Using PET-OMAD-S in UPET, we calculate the heat capacity at 300 K of 13 crystals of two elements one after the other until one reaches 24.9 J/(K·mol of atoms) within 0.1 J/(K·mol of atoms).

The following table gives, for every candidate, the mean nearest-neighbour distance known from earlier calculations.

| candidate | structure | mean nearest-neighbour distance (Å) |
|---|---|---|
| TiAl4 | I4/mmm | 2.80 |
| MgCd | Pmma | 3.00 |
| BaAl4 | I4/mmm | 2.84 |
| TiBe | CsCl type | 2.52 |
| VPt | Pmma | 2.65 |
| ScSe | rock salt | 2.70 |
| V3Ir | Pm-3n | 2.43 |
| W3Si | Pm-3n | 2.52 |
| SrGa2 | P6/mmm | 2.79 |
| TiAl | I4_1/amd | 2.71 |
| NiS | NiAs type | 2.34 |
| SrAs | P-62m | 2.84 |
| YRh | CsCl type | 2.93 |

Earlier results for crystals of two elements show that those with a larger mean nearest-neighbour distance mostly have a higher heat capacity at 300 K. This guides the choice of candidates.

We take VPt first and obtain a heat capacity at 300 K of 23.7 J/(K·mol of atoms).

Too low a value calls for a larger mean nearest-neighbour distance. With 2.80 Å, TiAl4 fits, and its calculation yields 23.4 J/(K·mol of atoms).

Contrary to the rule of thumb, TiAl4 takes us further from the target. The mean nearest-neighbour distance alone does not decide the outcome, and the search goes on. We are below the target and move to MgCd, whose mean nearest-neighbour distance of 3.00 Å is larger. This gives 25.0 J/(K·mol of atoms).

This crystal matches the target 24.9 J/(K·mol of atoms) and ends the search after three runs.